Finding the pressure that gives Li2HfF6 (P-31m) the desired minimum direct gap

This section follows a search for the pressure that brings the minimum direct gap of Li2HfF6 (P-31m) to 11.27 eV, with a tolerance of 0.01 eV, based on HISS+SOC runs in the unnamed code. Runs are available at 0, 3, 6 and 9 GPa and at no other settings, which means the setting in question can only be one of these.

The initial run is made at 0 GPa and gives 11.21 eV.

The first run sat at one end of the available settings, and its value came out too low. That left settings on one side only, so the search moved to 6 GPa, which gave 11.27 eV. This satisfies the tolerance, and the search is complete.